## Finding the pressure that sets the volume per atom of KF (zinc blende)

We look for the pressure at which KF (zinc blende) has a volume per atom of 20.7 Å³. A deviation of up to 0.7 Å³ is accepted. Each run is a PBE calculation with the unnamed code. Runs can be done at -1, 0, 1.8, 4.2, 9, 30, 45 and 60 GPa and nowhere else. Any answer has to come from one of these settings.

Run 1 is at 30 GPa and gives 16.2 Å³. The last result is too low. The relevant physics is that pressure lowers the volume per atom. 0 GPa lies on the side this suggests. Its result is 26.3 Å³.

Drawing a straight line through the last two results gives about 16.6 GPa. The next run is at 9 GPa, the nearest option. The result is 20.6 Å³. This matches 20.7 Å³ within the tolerance. No further runs are needed.